Our task is to find the pressure that brings the maximum zone-centre phonon frequency without LO shift of TiO2 (P4_2/mnm) to 782.69 cm⁻¹, within 2.00 cm⁻¹. Each trial is a calculation with PBE, run in VASP 6.6.1. The available settings are limited to 0, 2.5, 5 and 7.5 GPa. Other settings cannot be computed.

The search begins at 0 GPa, and this run gives 769.54 cm⁻¹.
The opening run, at one extreme of the settings, fell short of the target. Because of this, only settings on one side are left. We try 2.5 GPa next and obtain 783.39 cm⁻¹.
The result lies within the tolerance, so no further runs are needed.
Between the runs, an interpolation places exactly 782.69 cm⁻¹ at about 2.37 GPa.